Target for this search: a volume per atom of 12.5 Å³, within 0.7 Å³, among 16 crystals that contain copper. Candidates are calculated in turn with PET-OMAD-S+D3(BJ) in UPET. The mean atomic mass is already known for each candidate and is listed below.

```
candidate        structure  mean atomic mass (u)
GaCuO2            P6_3/mmc                    41
Cu3N             ReO3 type                    51
AlInCu2O4            P-3m1                    42
InCuTe2              I-42d                   108
CuBr           zinc blende                    72
ZnCu2SnSe3S             P1                    73
LiCuO2                C2/m                    26
Cu4Br3Cl             P-43m                    66
ScInCu2O4             C2/m                    44
InCuW2O8                P2                    56
AlCuSe2              I-42d                    62
Cu2ZnSnS4              I-4                    55
TiCu4S4              I-42m                    48
AlCuO2                R-3m                    31
In2CuAuTe2Se2           C2                   113
InCuO2            P6_3/mmc                    53
```

Earlier results for crystals that contain copper show that those with a higher mean atomic mass mostly have a larger volume per atom. This guides the choice among the candidates.

The first candidate is ZnCu2SnSe3S, with a volume per atom of 21.0 Å³. Too high. Next is GaCuO2, whose mean atomic mass of 41 u is lower, with a result of 10.7 Å³. Joining the last two results by a straight line gives a mean atomic mass of about 47 u. TiCu4S4, with 48 u, is nearest among those left and yields 16.0 Å³. Since the result is too high, AlInCu2O4 is chosen next for its lower mean atomic mass of 42 u, and it gives 11.5 Å³. From the last two results, a straight line points to a mean atomic mass of about 43 u. Closest to that is ScInCu2O4, with 44 u, which gives 12.9 Å³. With this result the crystal that was looked for has been found.